To find the share of Zn replaced by Hg at which ZnS (zinc blende) has a heat capacity at 300 K of 22.71 J/(K·mol of atoms) (within 0.06 J/(K·mol of atoms)), I ran a series of PBEsol calculations in VASP. Runs are possible at 0, 25, 50, 75 and 100 % and at no other settings.

At 100 %, the calculation gives 23.50 J/(K·mol of atoms). An extreme setting was used first, and the value it produced is too high. The remaining options are all on one side, so the next run is at 50 %, with the result 23.09 J/(K·mol of atoms). Linearly, the target would be reached at about 4 %. The nearest setting available is 0 %, and it yields 22.58 J/(K·mol of atoms). Since the target is bracketed by 0 % and 50 %, I tried 25 %, which lies between them, and obtained 22.87 J/(K·mol of atoms). The target of 22.71 J/(K·mol of atoms) falls between the results obtained at the neighbouring settings 0 % and 25 %. Neither is within the tolerance, so no setting is found. The closest result is the one for 0 %, namely 22.58 J/(K·mol of atoms). A linear estimate between the two points gives about 11 %.

The table that follows lists each of the runs described above, in the order in which they were carried out.

```
share replaced (%)  isobaric heat capacity at 300 K (J/(K·mol of atoms))
100                                                                23.50
50                                                                 23.09
0                                                                  22.58
25                                                                 22.87
```